The band gap of Ca2ZnN2 (I4/mmm) is to be brought to 0.714 eV, within 0.007 eV, by varying the biaxial strain in the (001) plane. Each run is a PBEsol calculation in VASP 6.6.1. Runs are possible only at the following settings: 0, +0.8, +1.6 and +2.4 %.

The first run, at 0 %, gives 0.664 eV.

An extreme setting was tried first, and its value is too low. The search therefore moves to the remaining side, starting with +1.6 %, which yields 0.755 eV.

A straight line through the last two runs reaches the target at about +0.88 %. The nearest available setting is +0.8 %, which gives 0.711 eV.

With 0.711 eV, the setting +0.8 % meets the target of 0.714 eV.